## A screen of crystals of space group I-4 for a desired volume per atom

This section seeks, among 12 crystals of space group I-4, a crystal whose volume per atom equals 22.90 Å³ to within 0.70 Å³, with each candidate calculated in turn using PBE as implemented in VASP. Each candidate's mean atomic mass is available beforehand and is given in the following table.

| candidate | mean atomic mass (u) |
|---|---|
| Ag2HgSiSe4 | 95.0 |
| BeGa2Se4 | 66.3 |
| BeTeS4 | 44.1 |
| Cu2ZnSnS4 | 54.9 |
| ZnIn2Te4 | 115.1 |
| Al2CuSe4 | 61.9 |
| Si2Ge3 | 54.8 |
| Cu2ZnSnSe4 | 78.4 |
| Ga6H | 59.9 |
| Be2SeO4 | 23.0 |
| Ga2SnSe4 | 82.0 |
| BPO4 | 17.6 |

For crystals of space group I-4, earlier results indicate that a higher mean atomic mass mostly comes with a larger volume per atom. This relation is used to direct the search.

Starting with BPO4, the calculation gives a volume per atom of 11.02 Å³. Because the value is below the target, BeGa2Se4 is tried next, since its mean atomic mass of 66.3 u is higher. It returns 23.04 Å³. It follows that this is the crystal being looked for, found after two runs.